This search concerns Cs2SiF6 (Fm-3m): which pressure gives a minimum optical phonon frequency of 96 cm⁻¹, within 3 cm⁻¹? Each run is a PBEsol calculation in Quantum ESPRESSO. The settings available for the runs are 0, 2.5, 5 and 10 GPa, and no others.

The first run, at 0 GPa, gives 61 cm⁻¹. The value from the first run, made at the extreme setting, is too low. With only one direction left, we take 5 GPa next. The result is 88 cm⁻¹. We keep going in the same direction, to 10 GPa, since the last step did not go far enough. The result is 102 cm⁻¹. The target of 96 cm⁻¹ lies between the results for 5 GPa and 10 GPa, which are neighbouring settings, but neither result is within the tolerance. The closest is 10 GPa, with 102 cm⁻¹. A straight line between the two results reaches the target at about 7.9 GPa.